Finding a crystal with a set mean nearest-neighbour distance among crystals of two elements

Candidates: 12 crystals of two elements. Wanted: a mean nearest-neighbour distance of 3.0261 Å, allowing 0.0500 Å. Each is calculated in turn with WC in SIESTA.

Candidates with their known mean atomic mass:

```
candidate  structure  mean atomic mass (u)
Al2Cu      CdI2 type                  39.2
HfSe2         P2_1/c                 112.1
GaN         wurtzite                  41.9
WMo             Cmm2                 139.9
TlCl       rock salt                 119.9
NbO2        I4_1/amd                  41.6
YF3            Fm-3m                  36.5
Ca2Si           Pnma                  36.1
NiCu          P4/mmm                  61.1
GaSi2      CdI2 type                  42.0
In3Sn           C2/m                 115.8
LuAg       CsCl type                 141.4
```

For crystals of two elements, a higher mean atomic mass has mostly gone with a larger mean nearest-neighbour distance in earlier results. This guides the choice here.

Run 1: NbO2, with a mean nearest-neighbour distance of 2.0059 Å.

Since the last result is too low, tried LuAg (a higher mean atomic mass, 141.4 u) and got 3.0278 Å.

This is the crystal sought (target 3.0261 Å). Search stopped after two runs.